We want to find the biaxial strain in the (001) plane at which LiLaSb2 (P4/nmm) has a mean nearest-neighbour distance of 2.957 Å, allowing 0.002 Å either way. Each run is a calculation with PBEsol in VASP. Runs are available at -2.25, -1.5, -0.75 and 0 % and at no other settings.

Starting at 0 %, the calculation returns 2.976 Å.

A value that is too high can be corrected with some basic physics: stretching a crystal usually moves its atoms apart. So we move to -1.5 %. This gives 2.957 Å.

This result is close enough to the target, so the search stops after two runs.